Dependence of the basal-plane lattice thermal conductivity at 300 K of AlBPN (P3m1) on pressure

The pressure at which AlBPN (P3m1) attains a basal-plane lattice thermal conductivity at 300 K of 231.6 W/(m K), within 3.0 W/(m K), is sought through calculations with PBEsol in Quantum ESPRESSO. The computed data cover only the settings 0, 2, 4 and 8 GPa.

The search starts at 0 GPa, with 225.4 W/(m K). With the first run at the end of the range already too low, the remaining candidates lie on one side. Of these, 2 GPa comes next and gives 238.1 W/(m K). Between the neighbouring settings 0 GPa and 2 GPa, the result passes 231.6 W/(m K), but neither setting comes within the tolerance. 0 GPa comes closest, with 225.4 W/(m K). A linear estimate puts the target at about 1.0 GPa.